### Selecting from crystals that contain cadmium by band gap

Task: among 10 crystals that contain cadmium, identify one whose band gap is 1.451 eV to within 0.080 eV. The band gap is obtained with r2SCAN+D3(BJ) calculations in VASP, one crystal at a time. The crystal structures had previously been relaxed with PBEsol.

For every candidate the mean atomic mass is known in advance:

```
candidate    structure  mean atomic mass (u)
Mg2ZnCdO4         Amm2                 36.30
Cd3HgSe4            Pm                106.71
ZnCdTe2           P3m1                108.25
Cd3HgTe4         P-43m                131.03
ZnCd5BiAsP2       Amm2                 97.33
ZnCdC2O6           R-3                 29.78
CdTe            P6_3mc                120.00
K4CdP2            R-3m                 47.25
GaCdSbS4           I-4                 61.73
CdHg3Te4         P-43m                153.07
```

Earlier results for crystals that contain cadmium show that those with a higher mean atomic mass mostly have a smaller band gap. This guides the choice. We begin with ZnCd5BiAsP2, which gives 0.000 eV. The value is too low. Moving to a lower mean atomic mass, Mg2ZnCdO4 (36.30 u) gives 1.975 eV. A straight line through the last two results puts the target at a mean atomic mass of about 52.49 u. Of those left, K4CdP2 is nearest (47.25 u) and gives 1.220 eV. Conclusion: the search, which took three runs, did not turn up a suitable crystal. By the guiding rule and the values obtained, the mean atomic mass ought to lie between 36.30 u and 47.25 u. No untried candidate is in that range. The result nearest to it came from K4CdP2, at 1.220 eV.